### Finding the share of Te replaced by S that gives WMoTe3Se (P3m1) a set formation energy

For WMoTe3Se (P3m1), we search for the share of Te replaced by S that brings the formation energy to -0.5835 eV/atom. A result within 0.0500 eV/atom counts as a match. The method is r2SCAN+rVV10, and the program is VASP. The runs are limited to 0, 33.3, 66.7 and 100 %.

We start at 33.3 %. The result is -0.4655 eV/atom. That is too high. To find out which way to go, we make a second run at 100 %. The result is -0.9175 eV/atom. The target lies between the results at 33.3 % and 100 %. So the next run is at 66.7 %, between the two. It gives -0.6922 eV/atom. 33.3 % and 66.7 % are neighbouring settings. Their results enclose the target of -0.5835 eV/atom. Still, both miss the tolerance. The nearer result is for 66.7 %, at -0.6922 eV/atom. A straight line between them meets the target at about 51 %.

Table of all runs, in the order they were carried out:

```
share replaced (%)	formation energy (eV/atom)
33.3	-0.4655
100	-0.9175
66.7	-0.6922
```